Biaxial strain in the (001) plane as a control on the in-plane stress of ZnS (zinc blende)

Our target is an in-plane stress of 1.272 GPa for ZnS (zinc blende), within 0.200 GPa. We vary the biaxial strain in the (001) plane and calculate each setting with Stillinger-Weber in LAMMPS 22 Jul 2025. We treat the settings as a discrete list: -2, -1, +1 and +2 %. A run at any value outside this list is not possible.

A first calculation at +2 % gives 1.648 GPa.

The last value is too high, and more stretching needs more tensile stress. So we step to +1 %, where the calculation returns 0.810 GPa.

The target, 1.272 GPa, lies between the results for +1 % and +2 %, but neither is within the tolerance. The closest is +2 %, with 1.648 GPa. A straight line between the two results reaches the target at about +1.6 %.